Setting the lattice parameter a of Ba3ZrTi2O9 (Pmm2) by pressure

The target is a lattice parameter a of 4.04 Å for Ba3ZrTi2O9 (Pmm2), within 0.01 Å. To find the pressure that gives it, runs with PBE in GPAW were made. Runs are restricted to 0, 4, 8 and 16 GPa, and no intermediate settings can be computed.

The search begins at 16 GPa, which gives 3.99 Å.

So far the value is too low. Since pressure usually shortens the lattice parameters, the next setting lies on the side that corrects this, and 8 GPa gives 4.04 Å.

With this, the search is complete after two runs.